### Searching crystals that contain selenium for a given volume per atom

We have 9 crystals that contain selenium and want the one whose volume per atom is 12.082 Å³, give or take 0.600 Å³. Using HSE06+D3 in VASP, we compute the volume per atom candidate by candidate. The table below gives the mean atomic mass of each candidate, which is known beforehand.

```
candidate  structure  mean atomic mass (u)
H4SeCN2       Pmc2_1                    15
SbSe2           C2/m                    93
MgPSe3           R-3                    58
H5SeC9ClO        P-1                    14
Zr3HfSe12         Cm                    87
As2Se3          C2/m                    77
SbAs3Se6      Pmc2_1                    82
GaSe           P-6m2                    74
Sb2TeSe2        R-3m                   106
```

Earlier results for crystals that contain selenium show that those with a higher mean atomic mass mostly have a larger volume per atom. We use this to guide the choice.

1. The first candidate is SbSe2, and its volume per atom comes out as 27.524 Å³.
2. The value is too high. Going to a lower mean atomic mass, the next candidate is H5SeC9ClO at 14 u, giving 11.815 Å³.

This is the crystal we were looking for, found after two runs.